### SiO2 (P3_221): the thickness of a film with (0001) faces that gives a chosen minimum direct gap

The question here is the thickness of a film with (0001) faces at which the minimum direct gap of SiO2 (P3_221) comes to 4.54 eV, within 0.01 eV. It is answered by calculations with r2SCAN in VASP 6.6.1. Calculations can be done at 7.3, 9.1, 10.9 and 12.7 Å and at no other setting.

A first calculation at 7.3 Å yields 4.37 eV. A value that is too low at the outermost setting leaves a single direction open. The search therefore continues with 9.1 Å and obtains 4.47 eV. The last step went the right way but not far enough, so the next run is at 10.9 Å, further on. It gives 4.51 eV. The direction was right, but the step was too short. A run further on, at 12.7 Å, gives 4.54 eV. This meets the target. The setting 12.7 Å gives 4.54 eV, reached in four runs.